The bulk modulus of elemental crystals: looking for a target value

Which of 10 elemental crystals has a bulk modulus of 282 GPa, within 10 GPa? To find out, the bulk modulus was calculated for one candidate after another with r2SCAN+rVV10 in VASP. Earlier calculations give the volume per atom for every candidate, as shown in the following table.

```
candidate  structure  volume per atom (Å³)
Ru               fcc                  13.5
Al               hcp                  15.9
Pb           diamond                  40.9
Si           diamond                  20.0
Se              Pmma                  23.8
Mo               bcc                  15.6
Au               fcc                  17.4
Al               fcc                  15.8
Cu               fcc                  11.4
C            diamond                   5.6
```

Among elemental crystals, previous results show that the bulk modulus is mostly lower where the volume per atom is larger, so the choice was guided by the volume per atom.

The first candidate is Ru, and its bulk modulus comes out as 343 GPa. The value is above the target, so the next candidate has a larger volume per atom. This is Au (17.4 Å³), which gives 165 GPa. The last two results give a linear estimate of about 14.8 Å³ for the volume per atom. Among those left, Mo comes nearest at 15.6 Å³, and its result is 277 GPa. This is within the tolerance, so this crystal is the one that was being looked for.